### Screening crystals of space group P3m1 by volume per atom

We look for a crystal among 15 crystals of space group P3m1 with a volume per atom of 16.2 Å³. A result within 0.8 Å³ counts. Each candidate is calculated on its own with WC in GPAW 26.7.0.

For each candidate, the mean atomic mass is known in advance. The values are listed here.

```
candidate   mean atomic mass (u)
AlGa2SbN2                     53
ScInO3                        42
ZnHgSe2                      106
AgInTe2                      119
Pb2TeSe                      155
OsPbAsP                      126
GaBPN                         31
InAlN2                        42
ZnCdSeS                       72
MgZnO2                        30
SnC                           65
AlGa2SbP2                     58
Zn3CdSe2S2                    66
GaInSbP                       84
GaInN2                        53
```

Earlier results for crystals of space group P3m1 show a trend. Those with a higher mean atomic mass mostly have a larger volume per atom. I used this to choose the next candidate.

We start with Pb2TeSe. The result is 38.5 Å³.

The result is above the target. The next candidate should have a lower mean atomic mass. We choose AlGa2SbN2, at 53 u. It gives 16.0 Å³.

It meets the target within the tolerance. The search needed two runs to find this crystal.